I look for a formation energy of -0.41 eV/atom, within 0.07 eV/atom, among 13 crystals that contain iron. Each candidate is calculated separately with PBEsol in VASP. From previous calculations, the candidates have the following mean nearest-neighbour distances:

```json
[
  {"candidate": "Fe7Ni2W", "structure": "Amm2", "mean nearest-neighbour distance (Å)": 2.434},
  {"candidate": "Fe6CoNi", "structure": "P4/mmm", "mean nearest-neighbour distance (Å)": 2.424},
  {"candidate": "Sr2FeCuO6", "structure": "Fm-3m", "mean nearest-neighbour distance (Å)": 2.037},
  {"candidate": "FeNi2O4", "structure": "spinel", "mean nearest-neighbour distance (Å)": 1.903},
  {"candidate": "SrTiFe2O6", "structure": "R32", "mean nearest-neighbour distance (Å)": 1.920},
  {"candidate": "Mn2Fe3Co3", "structure": "R-3m", "mean nearest-neighbour distance (Å)": 2.414},
  {"candidate": "V4FeS8", "structure": "F-43m", "mean nearest-neighbour distance (Å)": 2.243},
  {"candidate": "Fe2Co2NiPt3", "structure": "I4mm", "mean nearest-neighbour distance (Å)": 2.530},
  {"candidate": "Fe3Si", "structure": "Fm-3m", "mean nearest-neighbour distance (Å)": 2.396},
  {"candidate": "AlFe2Co", "structure": "P4/mmm", "mean nearest-neighbour distance (Å)": 2.436},
  {"candidate": "VFeAs2", "structure": "Pmn2_1", "mean nearest-neighbour distance (Å)": 2.385},
  {"candidate": "Fe4Co5NiRu2", "structure": "I4/mmm", "mean nearest-neighbour distance (Å)": 2.472},
  {"candidate": "CaMnFeAs2", "structure": "I-4m2", "mean nearest-neighbour distance (Å)": 2.489}
]
```

I rely on a trend seen in earlier results for crystals that contain iron: a larger mean nearest-neighbour distance usually means a higher formation energy.

The first calculation, for Fe7Ni2W, gives 0.03 eV/atom. That is above the target. Next is V4FeS8, with a smaller mean nearest-neighbour distance of 2.243 Å. Result: -0.88 eV/atom. A linear estimate gives a mean nearest-neighbour distance of about 2.342 Å. Among the remaining candidates, VFeAs2 is closest with 2.385 Å. It gives -0.38 eV/atom. That matches -0.41 eV/atom, so the search ends here.